Finding a target elastic constant C11 among crystals that contain palladium

We calculate the elastic constant C11 of 8 crystals that contain palladium one after another, with MACE-MPA-0 in MACE, until one lands within 6.00 GPa of 174.47 GPa.

Earlier calculations give the volume per atom of each candidate:

| candidate | structure | volume per atom (Å³) |
|---|---|---|
| FeNi4Pd2Pt | P4mm | 12.91 |
| Fe2Co2NiPd | P4/mmm | 12.24 |
| BaLiPdH3 | P6_3/mmc | 14.77 |
| Fe4Co3Pd | P4/mmm | 12.29 |
| Co2PdRuSi8 | P4/mmm | 14.16 |
| Au2PdSn3 | P-3m1 | 22.70 |
| Pd5Sn | R32 | 16.21 |
| FeCoPd2 | I-4m2 | 13.76 |

The choice follows a trend seen in earlier results for crystals that contain palladium. Those with a larger volume per atom mostly have a lower elastic constant C11.

The candidate FeNi4Pd2Pt goes first and gives 269.70 GPa.

That is too high, so the next candidate has a larger volume per atom: Pd5Sn, at 16.21 Å³. It gives 204.43 GPa.

Since the value is too high, we choose Au2PdSn3, whose volume per atom is larger at 22.70 Å³. Its result is 99.43 GPa.

The search ends without a match. The results so far and the search rule place the wanted crystal at a volume per atom between 16.21 Å³ and 22.70 Å³, but no untried candidate falls in that range. The closest result is that of Pd5Sn, at 204.43 GPa.